# Finding the share of Al replaced by Ga that gives MgAl2O4 (R3m) a chosen density

To find the share of Al replaced by Ga at which MgAl2O4 (R3m) has a density of 4.910 g/cm³ within 0.080 g/cm³, runs at several settings are calculated with r2SCAN in the unnamed code. Calculations are available only at 0, 25, 50, 75 and 100 %.

The first run, at 0 %, gives 3.598 g/cm³. The search began at the end of the range of settings, where the result came out too low. This leaves settings on one side only. With 50 % the calculation gives 4.483 g/cm³. On a straight line through the last two runs, the target falls at roughly 74 %. The next run is therefore at 75 %, which gives 4.888 g/cm³. This meets the target of 4.910 g/cm³ within the tolerance, which ends the search.